**Screening crystals of three elements for a wanted elastic constant C11**

Target: an elastic constant C11 of 59 GPa, within 10 GPa, for one of 10 crystals of three elements. Calculations are done one at a time with SevenNet-0 in SevenNet 0.13.0.

Listed here: mean nearest-neighbour distance for every candidate, taken from earlier calculations.

\begin{tabular}{lrr}
\hline
candidate & structure & mean nearest-neighbour distance (Å) \\
\hline
Pd3RuSi8 & Pm-3m & 2.445 \\
TaSi7C8 & R3m & 1.901 \\
CrMo2N & P6\_3/mmc & 2.268 \\
TiGa3N4 & Pm-3m & 2.140 \\
LaZnGa & P-6m2 & 2.849 \\
In2Pd3Ge & R-3m & 2.648 \\
Ba3SiS & Pm-3m & 3.185 \\
Al2CoRu & P4/mmm & 2.526 \\
ScInO3 & cubic perovskite & 2.209 \\
Al6CoNi2 & P-3m1 & 2.421 \\
\hline
\end{tabular}

Among crystals of three elements, a larger mean nearest-neighbour distance mostly goes with a lower elastic constant C11, according to earlier results. The choice follows this. Beginning with ScInO3 gives 244 GPa. To bring the value down, LaZnGa is chosen (mean nearest-neighbour distance 2.849 Å, larger). Result: 87 GPa. Since the value is too high, a crystal with a larger mean nearest-neighbour distance is chosen next. This is Ba3SiS, with 3.185 Å, and it gives 65 GPa. Close enough to 59 GPa, so this crystal is the answer. Stopped after three runs.